Finding a crystal with a chosen electron affinity among single layers that contain tellurium

The goal is an electron affinity of 4.150 eV, within 0.060 eV, found among 12 single layers that contain tellurium. The electron affinity of each candidate is calculated in turn with PBE in GPAW with local orbitals.

Earlier calculations give the band gap for each candidate:

```
candidate      band gap (eV)
Mo3Te4Se2                1.2
WMoTe2Se2                1.2
Ga6TeSe3S2               2.0
Sn3TeSe3S2               0.2
Sb4Te2Se3S               0.5
Sc4Te2Se3S               0.5
In6TeSe3S2               1.5
SnBiSbTe4                0.8
Al6TeSe3S2               2.0
GeSnBi2Sb2Te8            0.6
MoTeSe                   1.1
GeTe                     0.9
```

Earlier results for single layers that contain tellurium show that those with a larger band gap mostly have a smaller electron affinity. We use this to choose the next candidate.

The search opens with Mo3Te4Se2, whose electron affinity is 3.734 eV.

That is below the target. A crystal with a smaller band gap should help, so SnBiSbTe4 (0.8 eV) is next, giving 4.138 eV.

That matches 4.150 eV within the tolerance, so this is our crystal.